This search goes through 12 crystals of space group P-3m1 to find one with a minimum direct gap of 3.475 eV, within 0.100 eV. The minimum direct gap is calculated for one candidate at a time, using PBE in CP2K. Before these calculations, all structures were relaxed with r2SCAN. For each candidate the mean atomic mass is already available:

| candidate | mean atomic mass (u) |
|---|---|
| La2YAl3O9 | 39 |
| Ba4Nb2O9 | 59 |
| MgAl2C2 | 20 |
| CsRbZrF6 | 47 |
| CaMg2Sb2 | 66 |
| LaLuAl2O6 | 46 |
| BaNa2S2 | 49 |
| Ca4Nb2O9 | 33 |
| Sr4Nb2O9 | 45 |
| K2TiF6 | 27 |
| Cs2PtC2 | 97 |
| Mg2ZnO3 | 27 |

In earlier results for crystals of space group P-3m1, the crystals with a smaller minimum direct gap were mostly the ones with a higher mean atomic mass, so we use the mean atomic mass to guide the search. Our first calculation is for Ba4Nb2O9. The result is 3.014 eV. Since that falls short, we go for a lower mean atomic mass. BaNa2S2, with a mean atomic mass of 49 u, gives 2.909 eV. The result for BaNa2S2 went the wrong way, so the mean atomic mass alone does not decide it. We continue with the search. Since that falls short, we go for a lower mean atomic mass. La2YAl3O9, with a mean atomic mass of 39 u, gives 3.435 eV. This is close enough to the target of 3.475 eV, so the search ends with this crystal after three runs.